For MoB2 (P6_3/mmc), the question is which strain along [1-100] under uniaxial stress brings the density to 7.20 g/cm³ within 0.01 g/cm³. Calculations with PBEsol in Quantum ESPRESSO were used to find out. For this part of the report, the only settings that could be modelled were 0, +0.75, +1.5 and +2.25 %.

The search began with a run at 0 %, giving 7.23 g/cm³. It is known that stretching a crystal usually lowers its density. As the result up to this point was too high, this pointed towards +1.5 %, which gave 7.16 g/cm³. A linear estimate from the last two runs puts the target at roughly +0.64 %, so the next run was at +0.75 %, the closest setting available. It gives 7.20 g/cm³. This is close enough to 7.20 g/cm³ to meet the tolerance, and so the search ended.